The goal is a mean nearest-neighbour distance of 1.831 Å for MgSiO3 (Cmcm), with a tolerance of 0.001 Å. We vary the pressure and calculate each case with HSE06 in VASP 6.6.1. The available settings are limited to 0, 1.5, 3 and 4.5 GPa. Other settings cannot be computed.

The first run, at 3 GPa, gives 1.834 Å.

Here the result is too high. Since pressure usually brings the atoms closer together, we can tell where to look rather than guess. The next run uses 4.5 GPa, and it yields 1.831 Å. This is within the tolerance of the target, so the search ends after two runs.